# Finding the strain along [100] under uniaxial stress that gives ScBiO3 (Pnma) a chosen uniaxial stress

For ScBiO3 (Pnma), the question is which strain along [100] under uniaxial stress brings the uniaxial stress to -5.2 GPa, within 0.6 GPa. Runs with PBEsol in VASP 6.6.1 settle it. Calculations are available only at the following settings: -3, -1.5, +1.5 and +3 %.

At -1.5 %, the starting point, the result is -2.8 GPa. The value so far is too high. Since more stretching needs more tensile stress, the next setting lies on the side that corrects this, and it is -3 %. It gives -5.5 GPa. The target of -5.2 GPa is thus met within the tolerance, and the search ends.